This experiment determines, with PBEsol in CP2K, the biaxial strain in its plane at which MoS2 (single layer) has a maximum zone-centre phonon frequency without LO shift within 0.8 cm⁻¹ of 465.0 cm⁻¹. Calculations can be carried out at the following settings only: -1.6, -0.8, 0, +0.8 and +1.6 %.

At 0 % the first result is 470.2 cm⁻¹. Above target, direction unknown. Second run at -0.8 %: 473.6 cm⁻¹. Wrong direction. A run on the opposite side, at +0.8 %, returns 466.7 cm⁻¹. The change was in the right sense but too small. A run further along, at +1.6 %, yields 462.9 cm⁻¹. The target of 465.0 cm⁻¹ falls between the results for +0.8 % and +1.6 %, which are neighbouring settings, and no available setting lies between them. Both results miss the tolerance. The better of the two is +0.8 %, with 466.7 cm⁻¹, and a straight-line estimate puts the target at about +1.16 %.